Target: strain normal to the plane of Co7Rh3 (P3m1) equal to 1.0 %, tolerance 0.1 %. Variable: biaxial strain in the (0001) plane. Method: PET-OMat-S. Program: UPET. Runs are available only at the following settings: -2, -1, +1 and +2 %.

The initial calculation at +1 % yields −0.5 %. As a crystal that is stretched in a plane usually gets thinner across it, a value that is too low indicates on which side to continue. The next run uses −1 % and yields 0.5 %. From a linear estimate the target lies at about −2.0 %. At −2 %, the nearest available setting, the value is 1.0 %. The search is terminated: the tolerance is satisfied after three runs.

The table records each run in the sequence in which it was performed.

| strain (%) | normal strain (%) |
|---|---|
| 1 | −0.5 |
| −1 | 0.5 |
| −2 | 1.0 |